## Search over biaxial strain in the (11-20) plane for a chosen density of AlN (wurtzite)

For AlN (wurtzite), the biaxial strain in the (11-20) plane is varied until the density reaches 3.34 g/cm³ within 0.01 g/cm³. All runs use revTPSS in VASP 6.6.1. Runs are available only at the following settings: -2.25, -1.5, -0.75 and 0 %.

A first calculation at 0 % gives 3.24 g/cm³. The current value is too low. Since stretching a crystal usually lowers its density, the next run uses -1.5 %, which gives 3.30 g/cm³. The last two runs define a straight line that meets the target at about -2.50 %. The nearest possible setting, -2.25 %, yields 3.33 g/cm³. That lies within the tolerance, which ends the search.